### Determination of the strain along [010] under uniaxial stress that sets the density of MnFe4Ni3Pt2 (Pm)

At which strain along [010] under uniaxial stress does the density of MnFe4Ni3Pt2 (Pm) come to 11.022 g/cm³, to within 0.005 g/cm³? Calculations with MACE-MPA-0 in MACE are used to find out. Only the settings -1, -0.5, 0, +0.5 and +1 % can be run.

The first run, at 0 %, gives 10.994 g/cm³. The last value is too low. Because stretching a crystal usually lowers its density, the search moves to −1 %. The result there is 11.050 g/cm³. A straight line through the last two points meets the target at about −0.50 %, so the next run is at −0.5 %, the nearest available setting. It gives 11.021 g/cm³. This is within the tolerance, and the search ends.

The following table lists all runs in chronological order.

| strain (%) | density (g/cm³) |
|---|---|
| 0 | 10.994 |
| −1 | 11.050 |
| −0.5 | 11.021 |